This section looks for a formation energy of -2.39 eV/atom, within 0.05 eV/atom, among 15 crystals of space group Pmn2_1 that contain oxygen. We compute the formation energy of each candidate separately, with PBE+U in VASP 6.6.1. The volume per atom of each candidate is known from earlier calculations. The values are listed below.

| candidate | volume per atom (Å³) |
|---|---|
| SrPrMn2O6 | 11.93 |
| KVCrO5 | 15.45 |
| K2Na3NiO4 | 16.40 |
| Fe3GeO5 | 12.25 |
| VCo2O3F3 | 11.32 |
| EuB4O7 | 8.67 |
| YV2AgO6 | 11.35 |
| CaPrV2O6 | 11.83 |
| V2TlO5 | 16.49 |
| NaVCrO5 | 13.31 |
| RbTaV3O9 | 13.29 |
| Li2VAgO4 | 12.46 |
| CsNbCo2O6 | 18.46 |
| Na2FeSnO4 | 15.49 |
| LiVCrO5 | 12.51 |

Earlier work on crystals of space group Pmn2_1 that contain oxygen shows a trend. A larger volume per atom mostly comes with a higher formation energy. The next candidate is chosen with this in mind. For LiVCrO5, the first candidate, the formation energy is -2.16 eV/atom. This is too high. So a crystal with a smaller volume per atom is next: VCo2O3F3, with a volume per atom of 11.32 Å³. It gives -2.23 eV/atom. The result is too high. We turn to a smaller volume per atom and choose EuB4O7 (8.67 Å³). It yields -3.00 eV/atom. The target was -2.39 eV/atom. By the data and the search rule, the wanted volume per atom lies between 8.67 Å³ and 11.32 Å³. None of the remaining candidates lies in this range. The closest was VCo2O3F3, at -2.23 eV/atom. So the search found no crystal.